## Ionisation energy of films that contain nitrogen: search for a target value

This section searches 8 films that contain nitrogen for an ionisation energy of 6.6 eV, within 0.1 eV. Calculations are done individually with GPAW, using WC. The input structures were relaxed with PBEsol prior to this work.

Values of band gap for each candidate, from earlier calculations, are listed below.

```
candidate	crystal structure	film	band gap (eV)
AlBPN(11-20)	R3m	6.3 Å	1.33
GaAlN2(11-20)	R3m	9.4 Å	2.11
ScAlN2(11-20)	P3m1	6.7 Å	2.30
Si2GeN4(010)	P2_1/m	7.4 Å	0.99
InAlN2(100)	Pmn2_1	9.9 Å	1.33
SiGeN2O(100)	P2_1	9.6 Å	2.96
Sc2AlN3(001)	Immm	18.3 Å	0.60
BN(110)	zinc blende	10.2 Å	2.40
```

Earlier results show that ionisation energies of films that contain nitrogen mostly rise with their band gaps. The choice of candidates follows this. The first candidate is GaAlN2(11-20). Its ionisation energy comes out as 5.8 eV. Too low. Moving to a larger band gap, the next run is SiGeN2O(100) (band gap 2.96 eV), with a result of 6.7 eV. This meets the target of 6.6 eV, so the search ends with this crystal after two runs.